Finding the biaxial strain in the (001) plane that gives PtP2 (Pa-3) a set maximum zone-centre phonon frequency without LO shift

We want the biaxial strain in the (001) plane at which the maximum zone-centre phonon frequency without LO shift of PtP2 (Pa-3) reaches 468.07 cm⁻¹, within 2.00 cm⁻¹. PBEsol calculations in VASP answer this. We can run the calculation only at -1.5, 0, +1.5 and +3 %.

We start at −1.5 %. The result is 510.95 cm⁻¹. The first run used a setting at one end of the range and gave a value that is too high. Only settings on one side remain. The next run therefore uses 0 %, which gives 496.13 cm⁻¹. We draw a straight line through the last two results. It hits the target near +2.8 %. We run at +3 %, the closest setting, and get 468.48 cm⁻¹. That is close enough to 468.07 cm⁻¹, and we stop here after three runs.